### Search over biaxial strain in the (001) plane for the volume per atom of LiAlO2 (P4_12_12)

The aim is the biaxial strain in the (001) plane at which LiAlO2 (P4_12_12) has a volume per atom of 10.598 Å³, within 0.009 Å³. Runs with PBEsol in VASP are used to find it. Runs are available only at -0.5, 0, +0.5 and +1 %.

At 0 %, the first result is 10.479 Å³. It is known that stretching a crystal usually gives it more volume. The value so far being too low, +0.5 % was chosen next and gave 10.540 Å³. A linear estimate points to roughly +0.98 %, so the next run is at the nearest setting, +1 %. It gives 10.604 Å³. This is within the tolerance. The search ends after three runs.